Searching crystals that contain boron for a target minimum optical phonon frequency

To identify which of 11 crystals that contain boron has a minimum optical phonon frequency of 148.4 cm⁻¹ within 5.0 cm⁻¹, we calculate the candidates one at a time with MACE-MPA-0 in MACE.

For each candidate, the bulk modulus is known from earlier calculations and appears in the table below.

| candidate | structure | bulk modulus (GPa) |
|---|---|---|
| AlB3P2N2 | R3m | 178 |
| CoNiB2 | P2_1/m | 254 |
| CrFe2B3 | Amm2 | 233 |
| CoNi2PtB2 | Fmm2 | 259 |
| MnB2 | P6/mmm | 247 |
| Al2GaBSb4 | Pmm2 | 57 |
| CeB5C | P4mm | 214 |
| Al2GaB3P6 | P3m1 | 87 |
| Al2GaBN4 | Pmm2 | 213 |
| NbAlB4 | Pmmm | 282 |
| AgSiBO4 | I-4 | 120 |

The choice follows a trend from earlier results for crystals that contain boron: those with a higher bulk modulus mostly show a higher minimum optical phonon frequency. The first candidate, CeB5C, gives 190.4 cm⁻¹. This is too high, so we turn to a crystal with a lower bulk modulus: AlB3P2N2, with 178 GPa, gives 133.2 cm⁻¹. The last two results place the target at a bulk modulus of about 188 GPa on a straight line. Nearest among the remaining crystals is Al2GaBN4 (213 GPa), which gave 158.6 cm⁻¹. Search terminated without result. From the results so far and the search rule, the sought crystal should have a bulk modulus between 178 GPa and 213 GPa. None of the untried candidates falls in this interval. Closest value obtained: 158.6 cm⁻¹, for Al2GaBN4.